At which biaxial strain in the (0001) plane does the strain normal to the plane of Zr2Ti3N5 (R-3m) reach -0.77 %, within 0.08 %? Calculations with PET-MAD-S 1.6 in UPET 0.3.1 answer this. Values are available at -1, -0.5, +0.5 and +1 %. Other settings have no entries.

At -1 %, the first run gives 0.84 %. The last value was too high. It is known that a crystal that is stretched in a plane usually gets thinner across it. The next run therefore uses -0.5 %, and the result is 0.41 %. By a straight line through the last two points, the target lies at about +0.87 %. Nearest setting: +1 %. Result: -0.82 %. This matches the target of -0.77 % within the tolerance. The search stops after three runs.

Each run described above appears in the table below, in order.

```
strain (%)  normal strain (%)
-1                       0.84
-0.5                     0.41
1                       -0.82
```